Goal: the biaxial strain in the (0001) plane that brings the band gap of ZnTe (wurtzite) to 1.191 eV, within 0.008 eV. Each run is a calculation with PBE+D3(BJ) in GPAW 26.7.0. The setup allows runs at 0, +0.8, +1.6 and +2.4 %, with no settings in between or beyond these.

At 0 % the result is 1.363 eV. The starting point was the extreme setting, and the value it produced was too high. Because no setting lies further out, the remaining candidates are all on one side. Running +0.8 % gives 1.342 eV. The last step went the right way but not far enough, so the next run is at +2.4 %. It gives 1.194 eV. That meets the target: at +2.4 % the value is 1.194 eV, close enough to 1.191 eV. The search took three runs.

For reference, here are all of these runs in the order they were carried out.

| strain (%) | band gap (eV) |
|---|---|
| 0 | 1.363 |
| 0.8 | 1.342 |
| 2.4 | 1.194 |